Locating the biaxial strain in the (11-20) plane at which ScZnInO4 (R3m) attains a given density

The aim here is to find the biaxial strain in the (11-20) plane for which ScZnInO4 (R3m) has a density of 5.394 g/cm³, within 0.009 g/cm³, using PBEsol calculations in VASP. Runs are limited to -1.6, -0.8, 0, +0.8 and +1.6 %, and no intermediate settings are available.

A first calculation is made at 0 % and gives 5.443 g/cm³.

Physically, stretching a crystal usually lowers its density. As the value so far is too high, the next run was made with +0.8 %, which yields 5.399 g/cm³. The result is within the tolerance of the target value, so no further runs are needed.